**Reaching a target band gap in AlGaO3 (P2_1) by varying the strain along [100] under uniaxial stress**

Which strain along [100] under uniaxial stress gives AlGaO3 (P2_1) a band gap of 3.59 eV, within 0.01 eV? We find out by calculation with revPBE in Quantum ESPRESSO. The geometries come from an earlier relaxation with PBEsol. Only the settings -0.75, 0, +0.75 and +1.5 % are open to us.

The first run, at 0 %, gives 3.56 eV. This value is too low. One run does not show which way to go. So a second run is made at +1.5 %, and it gives 3.51 eV. A linear estimate from the last two runs points to about −0.90 %. The closest setting we can use is −0.75 %. The result there is 3.59 eV. This meets the target within the tolerance. The search took three runs.